Task: find which of 8 crystals that contain rubidium has a band gap of 0.739 eV, within 0.100 eV. The band gap is calculated for one candidate at a time with rVV10 in VASP 6.6.1. Structure relaxation was done separately, with PBE. Each candidate is listed with its known mean atomic mass:

```
candidate             mean atomic mass (u)
CsRbLi4I6 (C2/m)                      84.0
Rb2MnTe2 (Ibam)                       96.2
CsRbLi4Br6 (C2/m)                     60.5
Rb2PtF6 (P-3m1)                       53.3
Rb2SnO2 (P2_12_12_1)                  64.3
CsRbLi4Cl6 (C2/m)                     38.2
Rb2MnSe2 (Ibam)                       76.8
Rb2MnS2 (Ibam)                        58.0
```

Earlier results for crystals that contain rubidium indicate that those with a higher mean atomic mass mostly have a smaller band gap, and the search uses this.

Starting with Rb2MnSe2, the result is 0.926 eV. Next, with a higher mean atomic mass: CsRbLi4I6 (84.0 u), giving 3.260 eV. CsRbLi4I6 runs against the heuristic: its result lies further from the target. Other factors than mean atomic mass matter, so the search continues. To lower the result, Rb2MnTe2 is tried, with a higher mean atomic mass of 96.2 u. It gives 0.789 eV. This crystal is the match, found after three runs.